The target is a lattice parameter a of 5.5313 Å for LaYCr2O6 (R3), within 0.0030 Å, and the setting to find is the pressure. The runs used PET-OMat-S in UPET 0.3.1. The setup allows runs at 0, 2.5, 5 and 7.5 GPa and at no other settings.

Starting at 5 GPa gives 5.5110 Å. The value so far is too low. Since pressure usually shortens the lattice parameters, the next run was 2.5 GPa, which gave 5.5302 Å. That is within the tolerance of the target, so the search ends here.